At which biaxial strain in the (001) plane does the minimum direct gap of SnO2 (rutile) reach 0.91 eV, within 0.01 eV? We answer this with calculations using PBE in FLEUR. The crystal structures were relaxed beforehand with a different method, PBEsol. The available settings are -1, 0, +1 and +2 %. Values between them cannot be run.

We start at -1 %. The result is 1.17 eV. The result of the first run, made at the edge of the range of settings, was above the target. This leaves settings on one side only. Of these, +1 % is run next, with the result 0.99 eV.

The linear estimate from the last two runs is about +1.9 %. At +2 %, the nearest available setting, the result is 0.91 eV. This is within the tolerance, so the search ends.